The aim is to find which of 8 films that contain antimony has a density of states near the Fermi level of 0.373 states/eV per atom, within 0.010 states/eV per atom. The density of states near the Fermi level is calculated for one candidate at a time, with r2SCAN+rVV10 in the unnamed code. Earlier calculations provide the mean nearest-neighbour distance of the candidates. The following table summarises them.

| candidate | crystal structure | film | mean nearest-neighbour distance (Å) |
|---|---|---|---|
| In2AuSb3(010) | Imm2 | 20.9 Å | 2.7218 |
| Th2SnSb(001) | – | 13 Å, Sn at the surface | 3.1392 |
| InCu2Sb(11-20) | P-6m2 | 12.6 Å | 2.5678 |
| Th2BiSb(001) | – | 13 Å, Bi at the surface | 3.1668 |
| ThSb(001) | – | 13 Å, Sb at the surface | 3.1530 |
| Th2SbAs(001) | – | 13 Å, As at the surface | 3.0525 |
| NiSb2(010) | Pnnm | 12.5 Å | 2.5000 |
| Cu3SbTe4(100) | I-42m | 15.1 Å | 2.5526 |

For films that contain antimony, earlier results link mean nearest-neighbour distance and density of states near the Fermi level. Those with a larger mean nearest-neighbour distance mostly have a higher density of states near the Fermi level. This relation guides the choice. The search starts with Th2SnSb(001), which gives 0.621 states/eV per atom. Since the result lies above the target, a crystal with a smaller mean nearest-neighbour distance is taken next: InCu2Sb(11-20), at 2.5678 Å, which gives 0.343 states/eV per atom. A result that is too low calls for a larger mean nearest-neighbour distance. The candidate In2AuSb3(010) has 2.7218 Å. It yields 0.488 states/eV per atom. The search ended after three runs without a match. The results so far and the rule that guided the search place the wanted crystal at a mean nearest-neighbour distance between 2.5678 Å and 2.7218 Å. None of the untried candidates has a mean nearest-neighbour distance in that interval. The closest result was that of InCu2Sb(11-20), at 0.343 states/eV per atom.